Among 12 crystals that contain selenium, I looked for one with a Sommerfeld coefficient of 3.353 mJ/(K²·mol of atoms), give or take 0.200 mJ/(K²·mol of atoms). Each candidate was calculated separately with PBEsol+DMFT in w2dynamics 1.1.5 on the bands of Quantum ESPRESSO 7.5. The structures themselves come from an earlier relaxation with r2SCAN+rVV10, not with the method used here. The calculations assume a paramagnet at 600 K.

For each candidate, the quasiparticle mass enhancement is already available from earlier calculations:

| candidate | structure | mass enhancement |
|---|---|---|
| Mo2Te2SeS | P3m1 | 1.1 |
| VMnSn2Se8 | P-1 | 2.0 |
| ZrVSe4 | P2/m | 1.9 |
| TiMoSe2S2 | P3m1 | 1.1 |
| Ti2TeSe2S | P3m1 | 1.1 |
| NiSe2 | Pa-3 | 1.4 |
| Pt2MoTe3Se3 | P3m1 | 1.8 |
| Nb2Te2SeS | P3m1 | 1.2 |
| VSe2 | P6_3/mmc | 1.6 |
| NiSe2 | Pbca | 1.4 |
| VSnSe4 | C2/m | 1.7 |
| MoSe2 | CdI2 type | 1.1 |

Earlier results for crystals that contain selenium show that a larger quasiparticle mass enhancement mostly goes with a larger Sommerfeld coefficient, so that's a useful guide for picking the next candidate.

I started with NiSe2 (Pa-3), which gives 2.406 mJ/(K²·mol of atoms).

Too low means going to a larger quasiparticle mass enhancement. For VSnSe4 (quasiparticle mass enhancement 1.7) the result is 3.247 mJ/(K²·mol of atoms).

It's within the tolerance, so this is the one. Total: two runs.